The aim was to find the biaxial strain in the (001) plane for which the in-plane stress of AlGaO3 (Pmn2_1) equals 0.93 GPa within 0.20 GPa. All runs used MACE-MPA-0 in MACE. Calculations are available only at the following settings: -1, -0.5, +0.5 and +1 %.

At -0.5 %, the calculation gives -0.72 GPa. It is known that more stretching needs more tensile stress. As the value so far was too low, the search moved to +0.5 %, where the result was 0.83 GPa. The target is thus met at +0.5 %, where the calculation gives 0.83 GPa.